# A target density of states near the Fermi level among crystals of the WC type that contain cobalt

Out of 10 crystals of the WC type that contain cobalt, one with a density of states near the Fermi level of 1.28 states/eV per atom is sought, within 0.01 states/eV per atom. Each candidate is calculated in turn with PBEsol in FLEUR. The mean atomic mass of every candidate is known beforehand:

| candidate | mean atomic mass (u) |
|---|---|
| CoAg | 83.40 |
| FeCo | 57.39 |
| TaCo | 119.94 |
| CoCu | 61.24 |
| MnCo | 56.94 |
| CoPt | 127.01 |
| CoPd | 82.68 |
| NbCo | 75.92 |
| CoRh | 80.92 |
| TiCo | 53.40 |

Among crystals of the WC type that contain cobalt, a higher mean atomic mass mostly goes with a lower density of states near the Fermi level, according to earlier results. The search uses this as a guide.

CoPt is calculated first. The result is 0.97 states/eV per atom.

The result is below the target. A crystal with a lower mean atomic mass is next, CoAg at 83.40 u, and it gives 1.14 states/eV per atom.

Since the value is too low, CoCu is chosen next for its lower mean atomic mass, 61.24 u. It gives 1.04 states/eV per atom.

The rule of thumb fails for CoCu, whose result moved away from the target. The mean atomic mass is only part of the picture. The search goes on. Since the value is too low, TiCo is chosen next for its lower mean atomic mass, 53.40 u. It gives 1.35 states/eV per atom.

The last two results, on a straight line, point to a mean atomic mass of about 55.17 u. Among those left, MnCo is closest with 56.94 u. Its result is 1.29 states/eV per atom.

The result meets the target value 1.28 states/eV per atom. This crystal is the one sought, found after five runs.